The aim was to identify the biaxial strain in the (110) plane at which ZnTe (zinc blende) has a density of 5.464 g/cm³, within 0.005 g/cm³. To this end, WC calculations were carried out with SIESTA 5.4.2. The available settings are restricted to 0, +0.5, +1 and +1.5 %.

The first calculation, performed at 0 %, yielded 5.564 g/cm³. The value obtained so far was too high. Since stretching a crystal usually lowers its density, the search moved to +1 %, which gave 5.500 g/cm³. The target is reached at about +1.56 % according to a straight line through the last two results. At +1.5 %, the closest available setting, 5.466 g/cm³ was found. The deviation from the target of 5.464 g/cm³ is smaller than the tolerance, and the search was stopped at this point.